## Which of the crystals of space group Pmn2_1 has the wanted maximum zone-centre phonon frequency without LO shift

PBEsol calculations in VASP 6.6.1 are used to find, among 10 crystals of space group Pmn2_1, one with a maximum zone-centre phonon frequency without LO shift of 573.79 cm⁻¹. A result within 20.00 cm⁻¹ counts as a match. Candidates are calculated one by one.

The mean atomic mass is available for all candidates before the search. The list follows.

```
candidate  mean atomic mass (u)
FeNiGe2                      65
FeAsI                        86
CdSe4S                       77
FeSbI                       102
FePI                         71
RuSO                         50
TiSiO4                       23
GaInS2                       62
Zn2SeS                       60
PbSO4                        51
```

Earlier results for crystals of space group Pmn2_1 show that a higher mean atomic mass mostly goes with a lower maximum zone-centre phonon frequency without LO shift. This guides the choice of candidates. Zn2SeS is calculated first. It gives 320.13 cm⁻¹. Below the target. The search turns to RuSO, whose mean atomic mass is 50 u, a lower value. Its result is 580.60 cm⁻¹. The crystal meets the target. No further candidates are needed.